The aim is to find, among 11 crystals of space group R3m, one with a minimum direct gap of 1.44 eV within 0.20 eV. Candidates are calculated one at a time with HSE06@PBE in GPAW 26.7.0. Structural relaxation had been carried out earlier with PBEsol, not with the method of these calculations.

The table below gives the known mean atomic mass of every candidate.

```
candidate,mean atomic mass (u)
Ga2CdO4,45.12
MgAlGa3CdSe8,71.76
B2CS,16.42
AlBAs2,46.91
GePbTeSe,121.60
CsLiTa2O6,59.77
KGaTeS,67.12
Sr2ClF3,44.61
CsGeBr3,89.05
AgAuI2,139.66
BaSrZr2O6,50.34
```

Previous calculations on crystals of space group R3m show a tendency for the minimum direct gap to be smaller when the mean atomic mass is higher, and this informs the selection.

The search begins with AgAuI2. Its minimum direct gap is calculated as 1.14 eV. The value lies below the target. The next candidate has a lower mean atomic mass: GePbTeSe, at 121.60 u, which gives 0.74 eV. Contrary to expectation, the result for GePbTeSe moved away from the target. This shows that the mean atomic mass alone is not decisive. The search proceeds. As the value is below the target, MgAlGa3CdSe8 is tried next, having a lower mean atomic mass (71.76 u). It yields 1.47 eV. This crystal fulfils the requirement. No further candidates are examined.